The target is an ionisation energy of 8.90 eV, within 0.20 eV, and the candidates are 12 films that contain silicon. Calculations with SCAN in VASP 6.6.1 are run for one of them at a time. The crystal structures were relaxed beforehand with PBEsol.

From earlier calculations we already know the band gap of every candidate. They are collected here.

```
candidate       crystal structure              film  band gap (eV)
SiGeSn2O8(100)               Cmm2             9.6 Å          1.269
CdSiN2(11-20)                 R3m             9.4 Å          0.572
HfSiO4(010)                  Cmmm            13.0 Å          1.952
Si3Sn(010)                   Fmm2  19.2 Å, H-capped          0.590
SiGeO4(110)                I4_1md             6.5 Å          3.553
Si3N4(0001)                P6_3/m             5.8 Å          2.655
SiC(10-10)               wurtzite  16.0 Å, H-capped          2.905
Mg2Si(110)           antifluorite            11.2 Å          0.536
SiO2(100)                P4_12_12             5.0 Å          6.366
ZrSiC2(11-20)                 R3m             9.9 Å          0.991
Si2GeN4(100)               P2_1/m            13.5 Å          1.424
SrSiN2(010)                P2_1/c            10.9 Å          2.488
```

In earlier results for films that contain silicon, the band gap and the ionisation energy mostly rise together: a larger band gap tends to come with a higher ionisation energy. This informs which candidate we take.

The search begins with CdSiN2(11-20), whose ionisation energy turns out to be 5.15 eV. That is too low, so we turn to a crystal with a larger band gap: SiGeO4(110), whose band gap is 3.553 eV. It gives 8.93 eV. That matches the target of 8.90 eV, so this crystal is the one sought.